Finding the biaxial strain in the (001) plane that gives Ga2O3 (C2/m) the wanted minimum direct gap

At what biaxial strain in the (001) plane does Ga2O3 (C2/m) reach a minimum direct gap of 3.19 eV, within 0.02 eV? To find out, I run calculations with r2SCAN in VASP 6.6.1. The calculations can be set up at -3, -2, -1 and 0 %, and at no other settings.

Starting at 0 %, the calculation gives 2.96 eV. Only one direction is open now. The first run used the setting at the edge of the range and fell short, so the next run uses -2 %. Its result is 3.19 eV. This lies within the tolerance of the target, so the search ends here.